I now ask what biaxial strain in the (0001) plane brings the mean nearest-neighbour distance of Ta2Nb2MoC5 (R-3m) to 2.233 Å, allowing a tolerance of 0.001 Å. To find out, I carried out a series of PBE calculations in VASP 6.6.1. Calculations are available only at the following settings: 0, +1, +2 and +3 %.

The run at +2 %, with which I began, gives 2.242 Å.

The search has so far produced a value that is too high. As stretching a crystal usually moves its atoms apart, the setting to try next is +1 %. Its result is 2.233 Å. With this result inside the tolerance, no further runs are needed. The search took two runs.